This report tracks a search for the strain along [001] under uniaxial stress that brings the density of AlGa3PN3 (Cm) to 4.933 g/cm³ within 0.004 g/cm³, using PBEsol in VASP 6.6.1. The available settings are limited to -3, -2, -1 and 0 %.

We start at −1 % and obtain 4.907 g/cm³. It is known that stretching a crystal usually lowers its density. With the value too low, the next setting is −3 %, and it gives 4.962 g/cm³.

A straight line through the last two runs reaches the target at about −1.9 %. The nearest available setting, −2 %, gives 4.934 g/cm³. The result meets the target of 4.933 g/cm³ within tolerance, and the search is complete.